# Finding the share of As replaced by P that gives Al2SbAs (Pmm2) the lattice parameter a we want

For Al2SbAs (Pmm2), we look for the share of As replaced by P that brings the lattice parameter a to 4.229 Å, within 0.005 Å. Each run uses PET-OMat-S in UPET 0.3.1. The settings we can actually compute are 0, 33.3, 66.7 and 100 %, and that is the full list.

We start at 100 % and get 4.136 Å.

Starting at an end of the range, we get a value that is too low. That leaves one direction to search in. 33.3 % comes next and gives 4.199 Å.

We take a linear estimate through the last two runs: about 2 %. The nearest available setting, 0 %, gives 4.229 Å.

We now hit 4.229 Å within the tolerance, which finishes the search after three runs.